The volume per atom of FeCo3Ni3Pt (P4mm) depends on the biaxial strain in the (001) plane. Which biaxial strain in the (001) plane gives 11.61 Å³, within 0.01 Å³? PBE calculations in VASP 6.6.1 are used to find out. Runs are available only at -1.5, -1, -0.5 and 0 %.

First run: 0 %, giving 11.66 Å³. Current value: too high. It is known that stretching a crystal usually gives it more volume. That points to -0.5 %, which gives 11.61 Å³. That is close enough to 11.61 Å³. Search done after two runs.